# Screening crystals of space group I4/mmm by formation energy

Among 11 crystals of space group I4/mmm, I looked for one with a formation energy of -1.72 eV/atom, within 0.08 eV/atom. I calculated the formation energy with r2SCAN in the unnamed plane-wave code, one candidate at a time.

The table below gives the known mean atomic mass of every candidate.

```
candidate      mean atomic mass (u)
MgPb2H6                       49.42
NbAl2                         48.96
TaW2                         182.88
Pd2Si                         80.31
Zr2TiN3                       45.39
CrRe2MoO12                    44.52
CsN2                          53.64
Al2NiPt                       76.93
Ba2SrCaTi4O12                 39.29
K4IBr2Cl                      59.82
PtRh3                        125.95
```

In my earlier results for crystals of space group I4/mmm, those with a higher mean atomic mass mostly also have a higher formation energy. I used this to guide the choice, but only within crystals of space group I4/mmm. I calculated Ba2SrCaTi4O12 first. The result was -3.41 eV/atom. Too low. I picked PtRh3 next, with a higher mean atomic mass of 125.95 u, and obtained -0.02 eV/atom. A straight line through the last two results puts the target at a mean atomic mass of about 82.49 u. Of the candidates left, Pd2Si comes nearest with 80.31 u, and it gave -0.63 eV/atom. To bring the value down, I turned to a crystal with a lower mean atomic mass. That was CrRe2MoO12, at 44.52 u, which gave -1.73 eV/atom. With this result within the tolerance, the search is over after four runs, and this is the crystal I was after.